## Worked example: tuning the lattice parameter b of Bi2TeO6 (Cmce) through the pressure

The task in this exercise is to find the pressure that brings the lattice parameter b of Bi2TeO6 (Cmce) to 16.15 Å, to within 0.03 Å, using r2SCAN as implemented in VASP 6.6.1. Calculations are available only at the following settings: 0, 3, 6 and 9 GPa.

We begin at 0 GPa and obtain 16.64 Å. Physics tells us that pressure usually shortens the lattice parameters. With the current value too high, the search moves to 3 GPa, which gives 16.40 Å. From a linear estimate based on the last two results, the target lies near 6.1 GPa. At 6 GPa, the closest setting, the result is 16.17 Å. With this result inside the tolerance, the search ends after three runs.